For ZnTe (wurtzite), a minimum direct gap of 1.753 eV is targeted, with a tolerance of 0.010 eV. The pressure is varied, and each setting is calculated with revPBE in FLEUR. The crystal structures had been relaxed with PBEsol before these calculations. The search is restricted to 0, 2, 4 and 6 GPa, since runs are possible at these settings alone.

Starting at 0 GPa, the calculation returns 1.468 eV. The first run was made at an extreme setting. Its result was too low. This left only the settings on one side as candidates. The next choice was 2 GPa, which gave 1.641 eV.

A linear estimate from the last two results points to about 3.3 GPa. The run at 4 GPa, the closest available setting, gives 1.756 eV. The result meets the target of 1.753 eV within the tolerance. No further run is needed, and the search ends after three runs.